The question addressed is at which biaxial strain in the (010) plane the minimum direct gap of Hf2SiSnO8 (P-1) reaches 2.935 eV, within 0.007 eV. This is answered by PBEsol calculations in GPAW. The runs are limited to -1, -0.5, 0, +0.5 and +1 %, and no other settings can be calculated.

A first run was made at 0 %, giving 2.971 eV. The result is too high. Since one run does not show which way to go, a second run was made at +1 %, giving 2.892 eV.

A straight line through the last two runs reaches the target at about +0.46 %. The nearest available setting, +0.5 %, was run next and gave 2.933 eV. The result lies within the tolerance of the target, and no further runs are made. In total, three runs were required.